To find the biaxial strain in the (001) plane at which the minimum direct gap of Ba2SrSn3O9 (P4/mmm) is 3.9 eV, within 0.1 eV, I ran a series of calculations with HSE06@PBE in GPAW. The crystal structures themselves had been relaxed beforehand with PBEsol. The settings open to us are -3, -1.5, 0, +1.5 and +3 %, and no other values can be run.

The first setting was 0 %, with a result of 3.3 eV. This was below the target, but with only one run I could not tell which direction to take, so I tried -1.5 % next and got 3.6 eV. Drawing a straight line through the last two results puts the target at roughly -3.0 %. The closest setting I could use was -3 %, and there the result was 3.9 eV. This run, at -3 %, gave 3.9 eV, which is close enough to 3.9 eV, and so three runs were enough.

The runs I mentioned are gathered in the following table, in the same order as I ran them.

```
strain (%)  minimum direct gap (eV)
0                               3.3
-1.5                            3.6
-3                              3.9
```